Target: a density of 10.43 g/cm³ for ZrHfN2 (Pmmn), within 0.01 g/cm³. Setting varied: strain along [010] under uniaxial stress. Each run is calculated with PET-OMat-S in UPET. The workflow accepts -2.25, -1.5, -0.75 and 0 % as settings and no others.

At -0.75 %, the first run yields 10.41 g/cm³. -2.25 % is chosen next because the value is too low and stretching a crystal usually lowers its density. The calculation returns 10.51 g/cm³. Between -2.25 % and -0.75 % the result crosses the target, so -1.5 % is tried next and gives 10.46 g/cm³. Between -1.5 % and -0.75 % the result passes the target of 10.43 g/cm³, but both values stay outside the tolerance and no further setting is available. The best result is 10.41 g/cm³, at -0.75 %. A straight line through the two results reaches the target at about -1.05 %.